Which of 10 crystals of three elements has a band gap of 0.74 eV, within 0.04 eV? To find out, we calculate the band gap for one candidate after another with SCAN in GPAW 26.7.0. Before these calculations, all structures were relaxed with PBE+D3(BJ).

We already have the mean atomic mass for all candidates, and it is listed here.

| candidate | structure | mean atomic mass (u) |
|---|---|---|
| ReSeS | P-3m1 | 99 |
| MoSeS | R3m | 69 |
| ZrReS4 | P-6m2 | 68 |
| ReTeS | P6_3mc | 115 |
| Ta2Se3S | Pm | 105 |
| Mo2TeSe3 | P3m1 | 93 |
| LiSbO2 | P4mm | 40 |
| In2SeS | P-6m2 | 85 |
| Sn3SeS5 | P3m1 | 66 |
| WPI | P-6m2 | 114 |

For crystals of three elements, earlier results suggest that the mean atomic mass and the band gap mostly move in opposite directions, so those with a higher mean atomic mass tend to have a smaller band gap. This guides the choice. For Ta2Se3S, the first candidate, the calculation yields 0.00 eV. Because the result is too low, we choose MoSeS next, whose mean atomic mass of 69 u is lower. Its value is 0.77 eV. This crystal meets the tolerance, and the search closes after two runs.